Shear strain between [001] and [110] as a route to a target mean nearest-neighbour distance in Al (fcc)

The question is at which shear strain between [001] and [110] the mean nearest-neighbour distance of Al (fcc) reaches 2.8198 Å, within 0.0020 Å. Calculations with SevenNet-0 in SevenNet answer it. Calculations are available only at 0, +1.12, +2.25 and +3.38 %, so the answer must be chosen from these settings.

A first calculation at 0 % yields 2.8552 Å. The opening run, at the outermost setting, returned a value that is too high. The remaining candidates all lie on one side of it, so +2.25 % follows, with a result of 2.8325 Å. A linear estimate places the target at about +3.5 %. At +3.38 %, the nearest available setting, the result is 2.8212 Å. The target of 2.8198 Å is thereby reached within the tolerance, after three runs in total.